Out of 12 crystals that contain tin, one with a minimum direct gap of 1.490 eV is sought, within 0.070 eV. Each candidate is calculated in turn with rVV10 in the unnamed code. Known values of the mean nearest-neighbour distance, from earlier calculations, are listed for each candidate below.

<table>
<tr><th>candidate</th><th>structure</th><th>mean nearest-neighbour distance (Å)</th></tr>
<tr><td>TiSnPb2O6</td><td>P4mm</td><td>2.07</td></tr>
<tr><td>GeSnSb4S8</td><td>R-3m</td><td>2.76</td></tr>
<tr><td>SnO</td><td>P4/nmm</td><td>2.27</td></tr>
<tr><td>SnPbO2</td><td>Cm</td><td>2.21</td></tr>
<tr><td>SnPbO2</td><td>Pmm2</td><td>2.27</td></tr>
<tr><td>ZrSnS4</td><td>P-3m1</td><td>2.60</td></tr>
<tr><td>Sn3Pb3Te3SeS2</td><td>Cm</td><td>3.01</td></tr>
<tr><td>SnPb5O6</td><td>Pm</td><td>2.30</td></tr>
<tr><td>ZnGeSn2O4</td><td>P4/nmm</td><td>2.13</td></tr>
<tr><td>Ge4SnTe4Se</td><td>R3m</td><td>2.88</td></tr>
<tr><td>SnPBr</td><td>P3m1</td><td>2.75</td></tr>
<tr><td>Sn4Se3S</td><td>Pm</td><td>2.77</td></tr>
</table>

Earlier results for crystals that contain tin show that those with a larger mean nearest-neighbour distance mostly have a smaller minimum direct gap. This guides the choice of the next candidate. The first candidate is Ge4SnTe4Se. Its minimum direct gap comes out as 0.736 eV. The value lies below the target, so the next candidate needs a smaller mean nearest-neighbour distance. ZrSnS4, with 2.60 Å, gives 1.491 eV. That settles it: this is the crystal that was looked for.